## Search among crystals of space group P-4m2 for a target minimum optical phonon frequency

Target: minimum optical phonon frequency of 10.1 cm⁻¹, tolerance 2.0 cm⁻¹. Candidates: 9 crystals of space group P-4m2. Method: PBEsol. Program: GPAW. Calculations are made one candidate at a time. The mean atomic mass of each candidate is already known and is listed below.

| candidate | mean atomic mass (u) |
|---|---|
| SiPb3 | 162.4 |
| Al2GaIn3Sb6 | 99.9 |
| NaIn3P2Te2 | 85.6 |
| KIn3P2Te2 | 87.6 |
| ZnSnSe2 | 85.5 |
| LiIn3P2Te2 | 83.6 |
| ZnPbTe2 | 131.9 |
| In2AsP | 83.9 |
| ZrHfO4 | 55.6 |

Earlier results for crystals of space group P-4m2 show that those with a higher mean atomic mass mostly have a lower minimum optical phonon frequency. This guides the choice of candidates.

1. The first candidate is LiIn3P2Te2. Its minimum optical phonon frequency is 33.0 cm⁻¹.
2. The value is too high. Al2GaIn3Sb6, with its higher mean atomic mass of 99.9 u, is calculated next and yields 33.2 cm⁻¹.
3. The value for Al2GaIn3Sb6 deviates from the trend expected from its mean atomic mass. Factors other than mean atomic mass evidently contribute. The search goes on. To lower the result, ZnPbTe2 is chosen, whose mean atomic mass is higher (131.9 u). Its value is 30.1 cm⁻¹.
4. To lower the result, SiPb3 is chosen, whose mean atomic mass is higher (162.4 u). Its value is 10.1 cm⁻¹.

This crystal meets the criterion, which concludes the search.